Which strain along [11-20] under uniaxial stress brings In2S3 (R-3c) to the wanted uniaxial stress

The question was at which strain along [11-20] under uniaxial stress the uniaxial stress of In2S3 (R-3c) reaches -0.80 GPa, within 0.08 GPa. I answered it with PET-OMAD-S calculations in UPET. Runs are possible at -1, -0.5, +0.5 and +1 % and at no setting in between.

First I tried +1 % and got 0.77 GPa. With the current value too high, and given that more stretching needs more tensile stress, the sensible next step was +0.5 %. It produced 0.38 GPa. Going by a straight line through the last two points, about -1.01 % should hit the target. The nearest setting, -1 %, gave -0.75 GPa. That was close enough, so the search ended after three runs.